The question here is at which thickness of a hydrogen-capped film with (10-10) faces the electron affinity of SiGe (wurtzite) reaches 3.44 eV, within 0.01 eV. We answer it with PBEsol calculations in GPAW with local orbitals. The atomic positions and cell shapes were relaxed in advance, using r2SCAN. The available settings are limited to 6.8, 10.1, 13.5 and 16.9 Å.

Starting at 16.9 Å, the result is 3.47 eV.

The first run already used a setting at one end of the range, and its result came out too high. That leaves only the settings on one side, so the next run uses 13.5 Å, which gives 3.44 eV.

The result is close enough to the target, so we are done after two runs.